Screening crystals that contain arsenic for a given band gap

I went looking among 9 crystals that contain arsenic for one with a band gap of 1.77 eV (tolerance 0.05 eV), running VASP with r2SCAN on one candidate after another. The atomic positions and cells were taken from a prior PBE relaxation.

The table below gives the mean atomic mass of each candidate, known before the search.

```
candidate	mean atomic mass (u)
TaNbAsP (Imm2)	95
Al2In5As3P4 (R3m)	70
AlGa2InAs4 (Pm)	73
FeAs2 (Pnnm)	69
Al6GaAs6P (Imm2)	51
Tl2SnAs2S6 (P-3)	79
GaInBiAs (P3m1)	117
In2AsP (P-4m2)	84
Ga4As3P (R3m)	67
```

Earlier results for crystals that contain arsenic show that those with a higher mean atomic mass mostly have a smaller band gap, so I used that to guide my choice.

The first crystal I calculated was Tl2SnAs2S6, which gave 1.24 eV. That was too low. I tried Ga4As3P next, with a mean atomic mass of 67 u, which is lower, and found 0.87 eV. Ga4As3P moved the result away from the target despite its mean atomic mass, which shows that mean atomic mass isn't the whole story. The search went on from there. As the last result was too low, the search moved to a lower mean atomic mass and took Al6GaAs6P (51 u), giving 1.74 eV. That makes this the crystal I was after, matching 1.77 eV closely enough.